**Finding the thickness of a film with (110) faces that gives AlAs (zinc blende) a target minimum direct gap**

At which thickness of a film with (110) faces does the minimum direct gap of AlAs (zinc blende) reach 2.382 eV, within 0.030 eV? This is answered here by calculations with HSE06@PBE in GPAW 26.7.0. The structures used here come from an earlier relaxation with r2SCAN. For reference, the available settings are 4, 8, 12.1 and 16.1 Å, and no others.

A first run is made at 12.1 Å. The result is 2.282 eV.

This is too low. One run does not show which way to go, so a second run is made at 4 Å. It gives 2.925 eV.

With the target bracketed by 4 Å and 12.1 Å, the next setting is 8 Å. It yields 2.375 eV.

This lies within the tolerance, so the search ends after three runs.

For reference, the runs above are collected below in the order they were made.

| thickness (Å) | minimum direct gap (eV) |
|---|---|
| 12.1 | 2.282 |
| 4 | 2.925 |
| 8 | 2.375 |